**Which biaxial strain in the (001) plane gives Si2GeO6 (C2) the desired density**

We seek the biaxial strain in the (001) plane that brings the density of Si2GeO6 (C2) to 3.028 g/cm³. The tolerance is 0.007 g/cm³. Calculations use PBEsol in GPAW 26.7.0. Calculations are available only at 0, +1, +2 and +3 %.

A first run at 0 % yields 3.173 g/cm³. The value so far is too high. Since stretching a crystal usually lowers its density, the next run uses +2 %. It gives 3.073 g/cm³. A straight line through the last two points meets the target near +2.9 %. We take +3 %, the nearest setting, which gives 3.025 g/cm³. The tolerance is met, and the search ends here.